**A search among crystals of the Cu3Au type for a chosen density**

Which of 12 crystals of the Cu3Au type has a density of 7.92 g/cm³, within 0.30 g/cm³? To find out, the density is calculated with optB88-vdW in VASP 6.6.1 for one candidate at a time. For every candidate we already know the mean atomic mass, as given in the following table.

```
candidate  mean atomic mass (u)
FeCu3                     61.62
MgPb3                    161.48
HfIr3                    188.79
YPb3                     177.63
YGa3                      74.52
YIn3                     108.34
Zr3Cu                     84.30
TiNi3                     55.99
FeNi3                     57.98
Hf3Cu                    149.75
In3Rh                    111.84
YAl3                      42.46
```

Earlier results for crystals of the Cu3Au type show that those with a higher mean atomic mass mostly have a higher density. We use this to guide the choice among the candidates.

For FeCu3, the first candidate, the calculation yields 8.48 g/cm³.

To bring the value down, the next candidate is TiNi3, with a lower mean atomic mass, namely 55.99 u. Its result is 7.97 g/cm³.

This crystal therefore meets the target of 7.92 g/cm³ within the tolerance, and the search ends after two runs.